The aim of this part of the work was to locate the strain along [010] under uniaxial stress for which the mean nearest-neighbour distance of FeCoNiPt (Pmmm) equals 2.538 Å within a tolerance of 0.001 Å. The calculations were carried out with EAM in LAMMPS. Since runs are possible only at -1.5, -1, -0.5 and 0 %, the answer is restricted to these values.

Starting at 0 %, we obtain 2.544 Å. It is known that stretching a crystal usually moves its atoms apart. As the current result was too high, this pointed to -0.5 % as the next setting, and the run there gave 2.541 Å. A straight line through the last two results reaches the target at about -1.00 %. The nearest available setting is -1 %, which gives 2.538 Å. This value lies within the tolerance, so the search was complete after three runs.